A search was made for the share of Ho replaced by Y at which the lattice parameter a of HoN (rock salt) equals 4.8135 Å to within 0.0020 Å, using PBEsol as implemented in the unnamed code. Calculations are available only at 0, 25, 50, 75 and 100 %, so the search is confined to these settings.

The value obtained at 75 %, the starting point, is 4.8430 Å. This is too high, and a single run does not show in which direction to move, so a second calculation is made at 100 %. It gives 4.8563 Å.

According to a linear estimate from the last two runs, the target lies near 20 %. At 25 %, the nearest setting available, the calculation yields 4.8186 Å. Continuing in the same direction, the calculation at 0 % gives 4.8077 Å. Between 0 % and 25 %, two adjacent settings among those available, the result passes through the target of 4.8135 Å without either one falling within the tolerance. Of these, 25 % is closer, at 4.8186 Å, and linear interpolation suggests the target would be met at about 13 %.

The runs described above are listed in the following table in the order in which they were carried out.

```
share replaced (%)   a (Å)
75                  4.8430
100                 4.8563
25                  4.8186
0                   4.8077
```